**AlB2N3 (Cmc2_1): setting the lattice parameter b by pressure**

The question is which pressure brings the lattice parameter b of AlB2N3 (Cmc2_1) to 14.5633 Å, within 0.0070 Å. Calculations with PET-MAD-S 1.6 in UPET answer it. The available settings are 0, 4, 8, 12 and 16 GPa. No others can be run.

At 12 GPa, the first result is 14.5424 Å. So far the result is too low. Since pressure usually shortens the lattice parameters, the next setting is 4 GPa. It gave 14.6138 Å. The linear estimate from the last two runs is about 9.7 GPa. The closest setting on offer is 8 GPa. The result is 14.5770 Å. No setting meets the target. The neighbouring settings 8 GPa and 12 GPa bracket 14.5633 Å. Neither result is within the tolerance. The closer one is 8 GPa, at 14.5770 Å. A straight line between the two reaches 14.5633 Å at about 9.6 GPa.